Finding the biaxial strain in the (11-20) plane that gives AlGaIn2O6 (P-6m2) a target band gap

Question: at which biaxial strain in the (11-20) plane does the band gap of AlGaIn2O6 (P-6m2) reach 2.82 eV, within 0.02 eV? Calculations with HSE06@PBE in GPAW answer it. Structures were relaxed with PBE before these calculations. Runs are available only at -1.5, 0, +1.5 and +3 %.

The first run is at 0 %. It gives 3.15 eV. Too high. A second run at −1.5 % shows which way to go. It gives 3.26 eV. The last step moved away from the target. A run on the other side, at +3 %, gives 2.83 eV. That is close enough to 2.82 eV. Search done after three runs.